Among 11 films with (010) faces, which one reaches an ionisation energy of 8.99 eV, within 0.20 eV? We calculate the ionisation energy with HSE06@PBE in GPAW, candidate by candidate. Before these calculations, all structures had been relaxed with PBEsol. For each candidate, earlier calculations provide the band gap. These values are collected below.

| candidate | crystal structure | film | band gap (eV) |
|---|---|---|---|
| AlGa3As2P2(010) | Cm | 7.9 Å | 1.8 |
| GaIn4AsP4(010) | Cm | 6.2 Å | 1.1 |
| Si2Sn(010) | Imm2 | 18.4 Å, H-capped | 1.0 |
| YTaO4(010) | P2/c | 5.4 Å | 6.6 |
| AlH3(010) | Pnnm | 11.0 Å | 4.0 |
| AlGaBP3(010) | Imm2 | 7.2 Å | 1.0 |
| CsPbBr3(010) | Pnma | 4.5 Å | 4.7 |
| SrF2(010) | Pnma | 7.5 Å | 8.1 |
| Ge4SnTe3Se2(010) | Cm | 4.1 Å | 1.0 |
| GeSnS2(010) | Cm | 3.9 Å | 1.8 |
| Na2CdCl4(010) | Pbam | 11.8 Å | 5.2 |

The trend holds within films with (010) faces. Earlier results link a larger band gap to a higher ionisation energy in most cases. So the band gap guides the choice.

The first candidate is Na2CdCl4(010). Its ionisation energy comes out as 8.01 eV. Too low. The next choice is YTaO4(010), whose band gap is larger, at 6.6 eV. Its result is 8.90 eV. This is the crystal we were looking for. Its result matches the target, 8.99 eV.